Here the question is which crystal among 10 films with (100) faces that contain nitrogen reaches a minimum direct gap of 0.619 eV, within 0.090 eV. We calculate the minimum direct gap candidate by candidate with PBEsol in VASP 6.6.1. The following table shows the mean nearest-neighbour distance for each candidate, as obtained in earlier calculations.

\begin{tabular}{lrrr}
\hline
candidate & crystal structure & film & mean nearest-neighbour distance (Å) \\
\hline
RbC2N3(100) & – & 9 Å, N at the surface & 1.4876 \\
Ga2AsN(100) & Pmn2\_1 & 3.6 Å & 1.9913 \\
InAlN2(100) & Pna2\_1 & 5.7 Å & 1.8683 \\
GaB2N3(100) & Imm2 & 8.2 Å & 1.5850 \\
Sc3AlN4(100) & I4/mmm & 4.4 Å & 2.0504 \\
AlB2N3(100) & I-4m2 & 5.4 Å & 1.5023 \\
AlB2PN2(100) & Imm2 & 5.3 Å & 1.6217 \\
ZnSiN2(100) & Pna2\_1 & 7.9 Å & 1.7472 \\
Ga2InN3(100) & Cmc2\_1 & 9.9 Å & 1.9324 \\
Sc2Al2InN5(100) & C2/m & 17.6 Å & 2.0559 \\
\hline
\end{tabular}

The choice of candidates is guided by earlier results for films with (100) faces that contain nitrogen, in which a larger mean nearest-neighbour distance mostly comes with a smaller minimum direct gap.

As a first candidate we take Ga2InN3(100), which gives 1.266 eV. The result lies above the target. Following the rule of thumb, we pick a crystal whose mean nearest-neighbour distance is larger, namely Sc2Al2InN5(100) (2.0559 Å), and obtain 0.680 eV. That makes this crystal the one sought, and no further candidates need to be checked.